The task is to find the biaxial strain in the (0001) plane at which Bi2Sb2Te5Se (R3m) has a density of 7.345 g/cm³, within 0.008 g/cm³. The runs use PBE+D3(BJ) in VASP 6.6.1. The setting must be one of -2.25, -1.5, -0.75 and 0 %, as no other runs are possible.

A first calculation at −2.25 % yields 7.402 g/cm³. Next step: −1.5 %, chosen because the value is too high and stretching a crystal usually lowers its density. This run gives 7.349 g/cm³. The run at −1.5 % gives 7.349 g/cm³ and so meets the target. The search needed two runs.